### Search over biaxial strain in the (100) plane for a chosen mean nearest-neighbour distance of LaNiBN (P4/nmm)

At which biaxial strain in the (100) plane does the mean nearest-neighbour distance of LaNiBN (P4/nmm) come to 1.8794 Å, within 0.0020 Å? Calculations with PBE in VASP 6.6.1 answer this. Results are available for -1.5, 0, +1.5 and +3 %, and nowhere in between.

First, at +1.5 %: 1.9046 Å. The value so far is too high. Since stretching a crystal usually moves its atoms apart, the next run uses 0 %, which gives 1.8973 Å.

That step moved in the right direction without reaching the target. A run at -1.5 %, further on, gives 1.8786 Å. With the target of 1.8794 Å met within the tolerance, the search ends.